Searching crystals that contain platinum for a target elastic constant C33

Among 9 crystals that contain platinum, one with an elastic constant C33 of 79.6 GPa (tolerance 2.0 GPa) is sought. Each candidate is calculated separately, PBE+D3(BJ) in the unnamed code.

Each candidate's mean nearest-neighbour distance is already known from earlier calculations, as listed below.

| candidate | structure | mean nearest-neighbour distance (Å) |
|---|---|---|
| PtSnSe2S2 | P3m1 | 2.542 |
| Pt2SnS6 | P-3m1 | 2.455 |
| TiPtS4 | P-3m1 | 2.406 |
| PtPbS4 | P-3m1 | 2.545 |
| PtTe2 | CdI2 type | 2.707 |
| ZrPt3Se8 | P-3m1 | 2.546 |
| PtSnTe4 | P3m1 | 2.838 |
| ZrPtSe2S2 | P-3m1 | 2.533 |
| PtSn2 | P-3m1 | 2.715 |

Earlier results for crystals that contain platinum show that those with a larger mean nearest-neighbour distance mostly have a higher elastic constant C33. This guides the choice of the next candidate. Starting with Pt2SnS6: 32.7 GPa. Too low. PtTe2, whose mean nearest-neighbour distance is 2.707 Å, is larger in mean nearest-neighbour distance and gives 78.3 GPa. This crystal meets the target within the tolerance. The search stops here.